At which pressure does the elastic constant C33 of ZnPt (P4/mmm) equal 269.24 GPa, within 2.00 GPa? Calculations with PBEsol in VASP settle it. The search is limited to 0, 2.5, 5 and 7.5 GPa. Runs cannot be made at any other setting.

First run: at 0 GPa, the value is 241.26 GPa.

No setting lies past the one used first. That first value was too low. The search can therefore move in one direction only. It moves to 5 GPa, which gives 268.29 GPa. The target is met. The search ends here, after two runs.